For Si (Cmcm), I look for the pressure that brings the lattice parameter b to 10.74 Å, with a tolerance of 0.01 Å. Each run is a PBE calculation in VASP 6.6.1. The settings at which I am able to carry out runs are 0, 2, 4, 6 and 8 GPa.

A run at 4 GPa comes first, and it yields 10.62 Å.

My result is too low at this point. Since pressure usually shortens the lattice parameters, the next setting should be 0 GPa. It gives 10.75 Å.

This result lies within the tolerance of the target value, so no further run is needed.